To identify which of 12 crystals that contain titanium had a maximum zone-centre phonon frequency without LO shift of 458.9 cm⁻¹ within 20.0 cm⁻¹, the candidates were calculated individually with PBE in SIESTA 5.4.2.

The table below gives the volume per atom of every candidate, as known from previous calculations.

```
candidate,volume per atom (Å³)
TiNbW2O8 (Pmmm),11.394
Li2TiF6 (P4_2/mnm),11.068
TiO2 (Pbcn),10.509
TiNbSi4 (Amm2),14.756
Ti4TeSe3 (P-6m2),18.611
TiRu2Mo (P4/mmm),14.801
ZrTiO4 (I-4m2),13.167
ZrTiGe2O6 (Fm-3m),12.828
TiTl2AgF6 (Fm-3m),18.671
ZrTiSn2O6 (P4mm),14.208
Ti2SeS (P-6m2),16.326
TiWO4 (Cmmm),11.067
```

In earlier results for crystals that contain titanium, crystals whose volume per atom was larger mostly had a lower maximum zone-centre phonon frequency without LO shift. Candidates were chosen with this in mind.

The first calculation, for Ti4TeSe3, yielded 254.9 cm⁻¹. As the value fell short of the target, the next candidate was Ti2SeS, whose volume per atom was smaller at 16.326 Å³. The result was 310.0 cm⁻¹. Being too low, the result led to the choice of ZrTiSn2O6, a crystal with a smaller volume per atom of 14.208 Å³, which yielded 827.7 cm⁻¹. A linear estimate based on the last two results gave a volume per atom of about 15.717 Å³. The candidate TiRu2Mo, with 14.801 Å³, was closest and resulted in 278.7 cm⁻¹. A straight line through the last two results put the target at a volume per atom of about 14.606 Å³. Of the candidates left, TiNbSi4 came nearest, at 14.756 Å³, and it gave 447.3 cm⁻¹. At 447.3 cm⁻¹, the result for TiNbSi4 met the target of 458.9 cm⁻¹. In total, five runs had been made.